**Finding the biaxial strain in the (0001) plane that gives Sc3InN4 (R-3m) the mean nearest-neighbour distance we want**

We now use UPET and PET-MAD-S 1.6 to find out at what biaxial strain in the (0001) plane the mean nearest-neighbour distance of Sc3InN4 (R-3m) comes to 2.269 Å, allowing a tolerance of 0.001 Å. Only the following settings are available for the runs: -0.8, 0, +0.8 and +1.6 %.

A first run at −0.8 % returns 2.241 Å. With the value currently too low, we can use the fact that stretching a crystal usually moves its atoms apart. This points us to 0 %, which gives 2.250 Å. A straight line through the last two runs reaches the target at about +1.69 %. The nearest setting available is +1.6 %, which gives 2.269 Å. That is close enough to the target of 2.269 Å, and we can stop.